**Picking a candidate from crystals of space group P3m1 with a given density of states near the Fermi level**

To find which of 11 crystals of space group P3m1 has a density of states near the Fermi level of 0.826 states/eV per atom within 0.020 states/eV per atom, I calculated the density of states near the Fermi level for one candidate at a time with WC in FLEUR MaX-R8.1. The crystal structures were relaxed beforehand with rev-vdW-DF2, not with the method used for these values. Here are the candidates with their mean atomic mass, which is known beforehand.

| candidate | mean atomic mass (u) |
|---|---|
| Re2TeSe2S | 115.0 |
| NbWTeS3 | 83.4 |
| TaMoTe2S2 | 99.4 |
| GaGe2SbTe5 | 108.3 |
| TiTeSe | 84.8 |
| PtTeSe | 133.9 |
| Si3Ge2SnC2 | 46.5 |
| TiSeS | 53.0 |
| PdTeSe | 104.3 |
| Si3Ge2PbC2 | 57.6 |
| TiWSeS3 | 67.8 |

What helps in picking candidates is that, for crystals of space group P3m1, earlier results mostly pair a higher mean atomic mass with a higher density of states near the Fermi level. First up is Si3Ge2SnC2, with a density of states near the Fermi level of 0.205 states/eV per atom. Too low. A higher mean atomic mass should help, so Re2TeSe2S is next, with a mean atomic mass of 115.0 u, and it gives 0.817 states/eV per atom. With 0.817 states/eV per atom, Re2TeSe2S is close enough to 0.826 states/eV per atom. The search needed two runs.